### Search over pressure for a set lattice parameter b of PdPtSi2 (Pmn2_1)

The question is which pressure brings the lattice parameter b of PdPtSi2 (Pmn2_1) to 5.5198 Å, within 0.0040 Å. Calculations with MACE-MPA-0 in MACE 0.3.16 answer it. Runs are possible only at 0, 3, 6 and 12 GPa.

The search starts at 12 GPa. The result is 5.4595 Å. So far the result is too low. Since pressure usually shortens the lattice parameters, the next setting is 3 GPa. It gave 5.5207 Å. This matches the target within the tolerance. The search ends here. For an exact 5.5198 Å, interpolation between runs suggests about 3.13 GPa.